I wanted to find the pressure at which Zn2CdHgS4 (P3m1) had a maximum zone-centre phonon frequency without LO shift of 332 cm⁻¹, to within 3 cm⁻¹, and ran PBE calculations in VASP 6.6.1 to find it. Only the settings 0, 2, 4, 6 and 8 GPa were available for runs, so I could not check anything in between.

My first run was at 8 GPa. It gave 371 cm⁻¹.

The result from the first run, made at an end setting, was too high. Because no setting existed past that end, the search could only continue in one direction, and 6 GPa gave 359 cm⁻¹.

A linear estimate from the previous two points gave about 1.5 GPa. I ran the nearest available setting, 2 GPa, which gave 334 cm⁻¹.

At 2 GPa the result was 334 cm⁻¹, which met the target of 332 cm⁻¹. That made three runs altogether.

Here are all the runs described above, in the order I ran them:

| pressure (GPa) | max. phonon at Γ, no LO shift (cm⁻¹) |
|---|---|
| 8 | 371 |
| 6 | 359 |
| 2 | 334 |